# Search among crystals that contain copper for a crystal with the wanted band gap

We search 9 crystals that contain copper for a band gap of 1.37 eV, within 0.04 eV, running LDA in CP2K on a single candidate at each step. All calculations use structures relaxed beforehand with HSE06. The mean atomic mass of each candidate is already known and appears in the table below.

| candidate | mean atomic mass (u) |
|---|---|
| Cu4Se3C4SN4 (R3m) | 39.2 |
| CuCSN (R3m) | 30.4 |
| Cu2HgGeS4 (I-42m) | 66.1 |
| AlGaCu2O4 (P2/m) | 36.0 |
| CuSeCN (R3m) | 42.1 |
| Cu2SeC2SN2 (Pm) | 36.3 |
| AlInCu2O4 (P2/m) | 41.6 |
| Cu4SeC4S3N4 (R3m) | 33.3 |
| Al2GaInCu4O8 (C2/m) | 38.8 |

The search draws on earlier results for crystals that contain copper, which show that a higher mean atomic mass mostly comes with a smaller band gap. For the first candidate, AlInCu2O4, the calculation yields a band gap of 0.97 eV. To bring the result up toward the target, we choose a lower mean atomic mass: AlGaCu2O4 with 36.0 u, giving 1.35 eV. This crystal is the one the search looks for, so the search ends here.